Mean nearest-neighbour distance of PtSnSe4 (single layer) and the biaxial strain in its plane required for a given value

Calculations with PBEsol in the unnamed plane-wave code are carried out at several values of the biaxial strain in its plane until the mean nearest-neighbour distance of PtSnSe4 (single layer) lies within 0.001 Å of 2.526 Å. Runs can be performed only at -2, -1, 0, +1 and +2 %.

The first calculation, at 0 %, yields 2.538 Å.

The last value was too high, and stretching a crystal usually moves its atoms apart. Accordingly, -1 % is tried next and yields 2.531 Å.

Drawing a straight line through the two latest results gives roughly -1.7 %. The run is made at -2 %, the nearest available, and returns 2.525 Å.

The result meets the target within the tolerance, and the search stops here, after three runs.